Among 12 sheets that contain tellurium, the search looks for one with an interlayer binding energy of 0.41 J/m² (within 0.01 J/m²). Each candidate is calculated separately with PBE+D3(BJ) in GPAW 26.7.0.

The following table collects the layer spacing of the candidates, as found in earlier calculations.

\begin{tabular}{lrr}
\hline
candidate & form & layer spacing (Å) \\
\hline
Bi2Te2S & parallel, Te over Te & 10.8482 \\
InTe & parallel, Te over a hollow & 8.7027 \\
MoTe2 & parallel, Te over Te & 7.6307 \\
TiTeSe & parallel, Se over Te & 6.9166 \\
GaInTeSe & turned 180°, Te over Se & 9.0979 \\
SnTe2 & turned 180°, Te over Sn & 6.0665 \\
HfTe2 & turned 180°, Te over Hf & 6.7522 \\
PtTeSe & turned 180°, Te over Se & 6.4260 \\
MoTeS & turned 180°, S over a hollow & 6.4908 \\
Al2TeSe & turned 180°, Se over a hollow & 8.3215 \\
TiTe2 & parallel, Te over a deeper Te & 6.4556 \\
Y2Te2Se & parallel, Te over Te & 10.6551 \\
\hline
\end{tabular}

Among sheets that contain tellurium, earlier results suggest that the interlayer binding energy mostly falls as the layer spacing rises. The search uses this to choose the next candidate.

The search begins with TiTe2, which gives 0.60 J/m². That is above the target. The next candidate therefore has a larger layer spacing: GaInTeSe, at 9.0979 Å, which gives 0.19 J/m². By a linear estimate from the last two results, the target corresponds to a layer spacing near 7.6801 Å. The closest remaining candidate is MoTe2 (7.6307 Å), which yields 0.35 J/m². A linear estimate from the last two results places the target near a layer spacing of 7.0805 Å. The closest remaining candidate is TiTeSe, at 6.9166 Å. It gives 0.36 J/m². To bring the result up, the search picks a crystal with a smaller layer spacing: MoTeS (6.4908 Å). It gives 0.53 J/m². Drawing a straight line through the last two points gives a layer spacing of roughly 6.7914 Å for the target, and the nearest remaining candidate, HfTe2 (6.7522 Å), yields 0.45 J/m². The closest result in this search was 0.45 J/m², for HfTe2. According to the results and the rule used to choose candidates, the wanted crystal would need a layer spacing between 6.7522 Å and 6.9166 Å. Among the candidates not yet tried, none lies in that range, so the search closes without a match.